Setting the density of TiNb2Co8Mo (P-4m2) by varying the biaxial strain in the (100) plane

At which biaxial strain in the (100) plane does the density of TiNb2Co8Mo (P-4m2) reach 9.041 g/cm³, within 0.020 g/cm³? Calculations with PBE in VASP answer this. Runs can only be done at -2, -1, 0, +1 and +2 %. Nothing in between is available.

At 0 %, the first calculation yields 8.933 g/cm³. The value so far is too low. Since stretching a crystal usually lowers its density, the next run moves to -2 %, which gives 9.157 g/cm³.

Joining the last two results by a straight line gives about -1.0 % for the target. At -1 %, the nearest setting, the result is 9.045 g/cm³. That is close enough to the target of 9.041 g/cm³, so the search stops here after three runs.